To find a crystal among 8 crystals of space group P2_1 with a density of states near the Fermi level of 0.79 states/eV per atom, within 0.02 states/eV per atom, the candidates were calculated one by one with LDA, using SIESTA. Prior to these calculations, PBE had been used to relax the crystal structures.

The mean atomic mass of each candidate was already known and is listed in the following table.

| candidate | mean atomic mass (u) |
|---|---|
| CoNiSi2 | 43.45 |
| Pt2SiGe | 122.72 |
| Pd2SiGe | 78.39 |
| Mn2AlAs | 52.95 |
| CoNiSiGe | 54.59 |
| CoRuSi2 | 54.04 |
| Al2CoNi | 42.90 |
| Ni2SiGe | 54.53 |

In selecting candidates, I relied on the trend found earlier for crystals of space group P2_1: those with a higher mean atomic mass mostly showed a lower density of states near the Fermi level.

1. The search began with CoNiSiGe, which gave 0.48 states/eV per atom.
2. This was too low, so a crystal with a lower mean atomic mass was tried next: Al2CoNi, with a mean atomic mass of 42.90 u. It gave 0.79 states/eV per atom.

This was the crystal that had been sought, and the search ended there.